### Matching a target density of Cd4Te2SeS (P3m1) through adjustment of the biaxial strain in the (0001) plane

At which biaxial strain in the (0001) plane does the density of Cd4Te2SeS (P3m1) come to 5.206 g/cm³, within a tolerance of 0.010 g/cm³? Calculations with MACE-MPA-0, carried out in MACE 0.3.16, are used to answer this. Runs were possible at -1.5, -0.75, 0, +0.75 and +1.5 % only, and the discussion below is confined to these settings.

The search begins at +1.5 %, where the result is 5.110 g/cm³. At 0 %, the calculation gives 5.206 g/cm³. This setting was selected because the preceding value was too low and because stretching a crystal usually lowers its density. This meets the target: at 0 %, the value is 5.206 g/cm³, after two runs in total.